The aim is to find which of 13 sheets that contain selenium has an interlayer binding energy of 0.34 J/m², to within 0.01 J/m². The interlayer binding energy is calculated with MACE-MPA-0+D3(BJ) in MACE, one candidate at a time. Previous calculations give the layer spacing for each of the candidates. These values are set out in the table that follows.

| candidate | form | layer spacing (Å) |
|---|---|---|
| SnSe2 | parallel, Se over Sn | 6.22 |
| GaSe | turned 180°, Se over a hollow | 7.90 |
| MoTeSe | turned 180°, Te over Se | 7.41 |
| MoSe2 | parallel, Se over Se | 6.96 |
| Ga2SeS | turned 180°, S over a hollow | 7.89 |
| GaInTeSe | turned 180°, Te over In | 8.41 |
| InSbTe2Se | turned 180°, Te over In | 9.64 |
| WSeS | turned 180°, S over a hollow | 6.29 |
| BiSbTeSe2 | parallel, Se over Bi | 9.91 |
| Bi2Te2Se | turned 180°, Te over Te | 11.03 |
| WTeSe | turned 180°, Se over a hollow | 6.57 |
| Sb2Te2Se | parallel, Te over Se | 10.83 |
| Ga2TeSe | turned 180°, Te over Ga | 8.14 |

The choice is guided by earlier results for sheets that contain selenium: within that group, those with a larger layer spacing mostly show a lower interlayer binding energy. For GaSe, the first candidate, the interlayer binding energy comes out at 0.32 J/m². That falls short, so the next candidate is MoTeSe, with a smaller layer spacing of 7.41 Å. The calculation gives 0.33 J/m². This is the crystal sought, as its value is close enough to 0.34 J/m².